The aim is to find, among 10 crystals of space group P-4m2 that contain selenium, a crystal whose density is 3.6 g/cm³ to within 0.1 g/cm³. Candidates were calculated one after another using PBE in the unnamed plane-wave code.

The mean atomic mass is available for all candidates and is tabulated here.

| candidate | mean atomic mass (u) |
|---|---|
| Cd2SeO | 79.95 |
| Zn2Cd3Se | 91.16 |
| Cd3HgSe4 | 106.71 |
| BaPtPbSe3 | 129.42 |
| Mg5CdSe6 | 58.98 |
| Si3Se2 | 48.44 |
| ZnCd5Se6 | 91.77 |
| Be2Se | 32.33 |
| MgHgSe2 | 95.71 |
| MgCd3Se4 | 84.68 |

The selection is guided by earlier results for crystals of space group P-4m2 that contain selenium: in these, a higher mean atomic mass mostly goes with a higher density.

A first calculation on Cd3HgSe4 yields 5.9 g/cm³.

The next candidate is Mg5CdSe6, selected for its lower mean atomic mass of 58.98 u, since the previous value was too high. Its result is 3.6 g/cm³.

This crystal meets the target within the tolerance and is the one sought.